Which of 12 crystals of space group P3m1 has a volume per atom of 12.99 Å³, within 0.60 Å³? We compute the volume per atom one candidate at a time with r2SCAN+D3(BJ) in the unnamed code. Known values of the mean atomic mass for the candidates:

```
candidate     mean atomic mass (u)
AlB5PN5                      15.17
Zn5CdTe5Se                   96.36
TaWMoS6                      72.57
Ga4Te3Se                     92.58
HfSnSe2S2                    86.54
VW3Se2S6                     79.40
PtWTe2Se2                   132.01
Lu2Bi2AsCl                  146.38
Sc2Bi2AsCl                  103.04
Zn5CdTe5S                    92.45
WMo2Te2Se2S2                 94.78
Zn5CdTe5O                    91.11
```

The choice is guided by earlier results for crystals of space group P3m1: where the mean atomic mass is higher, the volume per atom is mostly larger.

1. The search begins with Zn5CdTe5S, at 27.56 Å³.
2. Too high. Next is AlB5PN5, with the lower mean atomic mass of 15.17 u, giving 9.99 Å³.
3. Too low. Next is TaWMoS6, with the higher mean atomic mass of 72.57 u, giving 18.28 Å³.

The search ends without a match. The results so far and the search rule put the wanted mean atomic mass between 15.17 u and 72.57 u, and no untried candidate falls in that range. The closest result was that of AlB5PN5, at 9.99 Å³.